# Finding the shear strain ε_xy that gives BN (zinc blende) a wanted shortest interatomic distance

This section searches for the shear strain ε_xy that brings the shortest interatomic distance of BN (zinc blende) to 1.540 Å, within 0.001 Å. All runs use LDA in the unnamed code. For this question, the available settings are 0, +0.29, +0.57, +0.86, +1.14, +1.71 and +2 %, and we cannot compute any values in between.

The search starts at 0 %, where the result is 1.550 Å. I start at one end of the range, and the result is too high. This leaves settings on one side only. With +0.57 %, the value becomes 1.545 Å. A linear estimate from the last two points puts the target at about +1.14 %. The closest setting available is +1.14 %, and it yields 1.540 Å. This meets the target of 1.540 Å within the tolerance, and the search finishes after three runs.